I look among 10 films that contain oxygen for one with an ionisation energy of 7.28 eV, within 0.10 eV. Each candidate is calculated separately with r2SCAN in the unnamed plane-wave code.

For each candidate, the mean nearest-neighbour distance is known from earlier work, and I collect the values in the following table.

| candidate | crystal structure | film | mean nearest-neighbour distance (Å) |
|---|---|---|---|
| ZrSO(101) | P4/nmm | 9.3 Å | 2.27 |
| V2O5(100) | Pmmn | 5.3 Å | 1.66 |
| NbGaO4(010) | Cmmm | 10.0 Å | 1.95 |
| TiWO5(100) | Pmn2_1 | 9.4 Å | 1.78 |
| CuBiTeO(100) | P4/nmm | 4.0 Å | 2.26 |
| SrBiClO2(100) | Cmcm | 8.5 Å | 2.39 |
| Mg3ZnO4(11-20) | R-3m | 4.5 Å | 2.03 |
| ThHfSi2O8(100) | I-4m2 | 6.9 Å | 1.73 |
| ScInCdO4(11-20) | R3m | 3.5 Å | 2.04 |
| Ba2ZrO4(100) | I4/mmm | 10.4 Å | 2.24 |

In earlier results for films that contain oxygen, the mean nearest-neighbour distance and the ionisation energy mostly move in opposite directions: a larger mean nearest-neighbour distance usually means a lower ionisation energy. I let this guide the search. For CuBiTeO(100), the first candidate, I get an ionisation energy of 3.73 eV. Since the value is too low, I move to ThHfSi2O8(100), whose mean nearest-neighbour distance is smaller at 1.73 Å. The result is 7.32 eV. That fits 7.28 eV within the tolerance, and the search ends after two runs.